Which of 15 crystals of three elements reaches an effective hole mass of 0.792 mₑ, within 0.090 mₑ? To answer this, the effective hole mass is calculated with HSE06+D3(BJ) in the unnamed code, one candidate after another. The geometries were not relaxed anew here, but taken from an earlier relaxation with r2SCAN+D3(BJ).

The minimum direct gap of each candidate, known from earlier calculations, is listed in the following table.

```
candidate             minimum direct gap (eV)
Bi2SeO5 (Aem2)                            4.1
H2Se6C7 (P-1)                             1.8
WMo3S8 (Imm2)                             2.0
GeBiTe3 (P-31m)                           0.8
H2C7O6 (P-1)                              3.3
ZrHfS4 (P-3m1)                            2.4
Ge3As2P (C2/m)                            1.1
TeH8C13 (P2/c)                            3.0
Pt2Sn3S10 (C2/m)                          2.2
HfTiS4 (P-3m1)                            1.1
TiGeTe6 (C2/m)                            0.8
H8C16S3 (P2_12_12_1)                      3.7
ZnH6C2 (P2_1/c)                           5.7
CdH6C2 (P2_1/c)                           4.9
ScSiSe3 (R-3)                             2.2
```

Earlier results for crystals of three elements show that those with a larger minimum direct gap mostly have a larger effective hole mass, and this trend guides the choice of candidates. Starting with ZnH6C2, the calculation gives an effective hole mass of 1.742 mₑ. Since this is too high, a crystal with a smaller minimum direct gap is taken next: Bi2SeO5, with a minimum direct gap of 4.1 eV, which gives 1.845 mₑ. With Bi2SeO5, the result moves away from the target rather than towards it, indicating that the minimum direct gap is not the whole story. The search continues with the remaining candidates. Because the value exceeds the target, ZrHfS4 is tried next, since its minimum direct gap of 2.4 eV is smaller. It returns 0.755 mₑ. The search therefore ends with this crystal, which matches the target of 0.792 mₑ after three runs.